### A screen of crystals of space group Pm-3m for a chosen bulk modulus

Calculations with PET-OMat-S in UPET, performed for one candidate at a time, were used to find which of 10 crystals of space group Pm-3m has a bulk modulus of 61.02 GPa, within 7.00 GPa. Earlier calculations provide the volume per atom for every candidate, as given below.

| candidate | volume per atom (Å³) |
|---|---|
| TiCo3C | 10.582 |
| K3SF | 26.456 |
| In4C3N | 13.706 |
| Zr4C3N | 12.820 |
| ZnRu3N | 12.824 |
| Ba4SeS3 | 34.604 |
| ZnCd3N | 19.954 |
| GaFe3C | 10.454 |
| Mg3H3N | 10.738 |
| Se | 22.785 |

Guided by earlier results for crystals of space group Pm-3m, candidates were chosen on the basis that a larger volume per atom mostly goes with a lower bulk modulus among them. Starting with TiCo3C, we obtain a bulk modulus of 219.02 GPa. With the value above the target, we turned to K3SF, whose volume per atom is larger at 26.456 Å³, giving 23.24 GPa. From the last two results, a straight line meets the target at a volume per atom of roughly 23.393 Å³. Among those left, Se is nearest with 22.785 Å³, and its result is 56.33 GPa. The search among crystals stopped here, with the sought crystal identified after three runs.